Among 12 crystals that contain indium, a crystal with a band gap of 2.973 eV (tolerance 0.070 eV) is sought. Candidates are calculated one after the other with r2SCAN+rVV10 using VASP. The crystal structures were relaxed beforehand with r2SCAN.

For each candidate, the mean atomic mass is available in advance, as shown below.

```
candidate   structure  mean atomic mass (u)
Ca4InBi          P4mm                 80.69
In7As6P           R3m                 91.73
InAgAu2          Amm2                154.16
ScAl2In2N5      I-4m2                 39.86
InAlSb2           R3m                 96.33
Ga2In6Te7S       Amm2                109.60
Al2InB3As6         Cm                 54.23
ScIn2N3        Cmc2_1                 52.77
InCuAg          P-6m2                 95.41
Zr3In          I4/mmm                 97.12
AlGa2InSb4        R3m                 96.04
AlInO3       P6_3/mmc                 37.96
```

Earlier results for crystals that contain indium show that a higher mean atomic mass mostly goes with a smaller band gap. This is used to guide the choice of candidates.

1. The first candidate is InAlSb2, and its band gap comes out as 0.831 eV.
2. Too low a value calls for a lower mean atomic mass, and AlInO3, with 37.96 u, is calculated next, yielding 2.999 eV.

The crystal looked for is thus identified, its result matching the target of 2.973 eV.